## Selecting one of the crystals of space group Pm by its shear modulus

The search looks among 11 crystals of space group Pm for one with a shear modulus of 38 GPa, within 1 GPa. Each candidate is calculated in turn with SevenNet-0 in SevenNet 0.13.0. The table lists the candidates with their formation energy. The values come from earlier calculations.

```
candidate,formation energy (eV/atom)
Cu3Ag3Sn2,0.0275
Al5CoCuIrRu2,-0.7061
Hf2GeN4,-1.0350
Co2NiPtSi4,-0.5966
Ni8SiGe7,-0.3299
Ni3Ag2PdSn2,-0.1026
Al3BAs2P2,-0.3308
CaZnCd2O4,-1.5842
Ni3RuSi4,-0.5576
Co5Ni3Si3Ge5,-0.3749
Mg3Ni4Si3,-0.3889
```

In crystals of space group Pm, the formation energy and the shear modulus mostly move in opposite directions, as earlier results show. Those with a higher formation energy thus tend to have a lower shear modulus. This guided the search. Hf2GeN4 is calculated first. Its shear modulus comes out as 43 GPa. The result is too high. The next crystal, Co2NiPtSi4, has a higher formation energy of -0.5966 eV/atom. It yields 55 GPa. The result for Co2NiPtSi4 goes against the rule of thumb. It lies further from the target. Factors other than the formation energy matter as well. The search goes on. Since the value is above the target, a crystal with a higher formation energy is chosen next. This is Cu3Ag3Sn2 (0.0275 eV/atom), which gives 15 GPa. A straight line through the two latest results points to a formation energy near -0.3314 eV/atom. Al3BAs2P2 has a formation energy of -0.3308 eV/atom, the closest among those left. The result is 34 GPa. From the last two results, a linear estimate gives a formation energy of about -0.4062 eV/atom. The next candidate is Mg3Ni4Si3, with -0.3889 eV/atom. It gives 38 GPa. This crystal is the one sought. The search needed five runs in total.